The aim is to find the pressure at which the mean nearest-neighbour distance of SrZrCo2O6 (P4/mmm) reaches 1.959 Å, to within 0.001 Å. The mean nearest-neighbour distance is calculated with PBEsol in GPAW. Calculations are available only at the following settings: 0, 3, 6, 9 and 12 GPa.

The search begins at 0 GPa, which gives 1.986 Å. Because pressure usually brings the atoms closer together, a value that is too high points the search towards 3 GPa, where the result is 1.978 Å.

The last two runs, joined by a straight line, point to about 10.1 GPa. The nearest setting that can be used is 9 GPa, giving 1.962 Å. The last step went the right way but not far enough, so the next run is at 12 GPa. It gives 1.955 Å. Neither 9 GPa nor 12 GPa, which are neighbouring settings, gives a result within the tolerance, although the target of 1.959 Å lies between their values. The better of the pair is 9 GPa, giving 1.962 Å. Interpolating linearly, the target would be met at about 10.3 GPa.